Among 9 crystals that contain silicon, one with a minimum direct gap of 6.31 eV is sought. The tolerance is 0.10 eV. Calculations use B3LYP in the unnamed code and cover one candidate per run. Before these calculations, all structures were relaxed with PBEsol. For each candidate, the mean atomic mass is already known. It is given below.

```
candidate	mean atomic mass (u)
SiGeSn2O8 (Cmm2)	38.8
Si3SnO8 (Cmmm)	27.6
Si3GeO8 (Cmmm)	23.7
SiO2 (I-42d)	20.0
Zr2SiGeO8 (Cmm2)	34.3
Hf2SiGeO8 (Cmm2)	48.8
Ti2Pt2SiGe (P-4m2)	97.8
TiSi3O8 (Cmmm)	21.7
ZrSi3O8 (Cmmm)	25.3
```

The choice of candidates relies on earlier results for crystals that contain silicon. There, the minimum direct gap mostly falls as the mean atomic mass rises. Those with a higher mean atomic mass mostly have a smaller minimum direct gap.

The first calculation is for Si3SnO8. The result is 5.70 eV.

Since the value is too low, SiO2 follows. Its mean atomic mass of 20.0 u is lower. The calculation gives 7.84 eV.

By a straight line through the last two points, the target needs a mean atomic mass of about 25.4 u. Of the remaining crystals, ZrSi3O8 is closest with 25.3 u. It yields 5.12 eV.

Linear estimate: mean atomic mass of about 23.0 u. Nearest remaining candidate: Si3GeO8, at 23.7 u. Result: 6.25 eV.

The tolerance is met. This crystal is the result of the search.